### Search over share of Cd replaced by Zn for a chosen volume per atom of CdTe (zinc blende)

I search for the share of Cd replaced by Zn that gives CdTe (zinc blende) a volume per atom of 30.9 Å³ (tolerance 0.3 Å³), calculating with PBEsol in the unnamed plane-wave code. The settings available to me are 0, 25, 50, 75 and 100 %, and no others.

At 0 % the first run gives 34.2 Å³. The first run already sat at an end of the available settings and gave a value that is too high. Only one direction is left to try. I took 50 %, which gives 30.9 Å³. That is inside the tolerance, and I need no further runs.